The question was at which biaxial strain in the (0001) plane the transverse speed of sound of InAlN2 (R3m) came to 3.67 km/s, within 0.01 km/s. This was answered by PBEsol calculations in Quantum ESPRESSO. The runs were limited to -3, -1.5, 0, +1.5 and +3 %. No other settings were possible.

Started at 0 %. Result: 3.71 km/s. Too high. With only one point the direction was not known, so a second run followed at +3 %, giving 3.74 km/s. A straight line through the last two runs reached the target at about -4.0 %. The nearest available setting was -3 %, which gave 3.62 km/s. The target lay between the results at -3 % and 0 %, so the next run was at -1.5 %, between them. It gave 3.67 km/s. This result was close enough to the target of 3.67 km/s, within the tolerance, and the search was finished.